## Screening crystals of space group R3 for a target Young's modulus

The question is which of 13 crystals of space group R3 has a Young's modulus of 120.3 GPa, within 8.0 GPa. The Young's modulus is calculated for one candidate at a time with SevenNet-0+D3(BJ) in SevenNet 0.13.0.

Earlier calculations provide formation energy for all candidates, as summarised below.

| candidate | formation energy (eV/atom) |
|---|---|
| Mg2ZrSiO6 | -2.9452 |
| Sc3BiO6 | -3.0583 |
| KLiBi2O6 | -1.2206 |
| Mg2HfSiO6 | -3.0205 |
| Mg2TiSiO6 | -2.9210 |
| LaGa2BiO6 | -2.2124 |
| MgCdGe2O6 | -1.8957 |
| Al2GaInSe6 | -0.5995 |
| MgGeBr6 | -1.1443 |
| Mg2HfGeO6 | -2.7529 |
| Sr2CaGa3Ge3H3 | -0.5304 |
| Sc2Br3Cl3 | -2.1699 |
| AlInO3 | -2.3110 |

Previous results on crystals of space group R3 were used as a guide. For these, a higher formation energy has mostly been accompanied by a lower Young's modulus. Starting with Sc3BiO6, a value of 157.5 GPa is found. This is too high, so a crystal with a higher formation energy is taken next: Mg2HfGeO6, with a formation energy of -2.7529 eV/atom. It gives 196.6 GPa. With Mg2HfGeO6, the value moved away from the target, which the rule of thumb did not predict. Formation energy therefore does not account for everything, and more candidates are tried. To bring the result down, MgCdGe2O6 was tried, having a higher formation energy of -1.8957 eV/atom. It gives 177.4 GPa. Too high a value is obtained, so the search moves to a higher formation energy. KLiBi2O6, at -1.2206 eV/atom, gives 119.0 GPa. This is therefore the crystal that was being looked for, with the target of 120.3 GPa met within tolerance.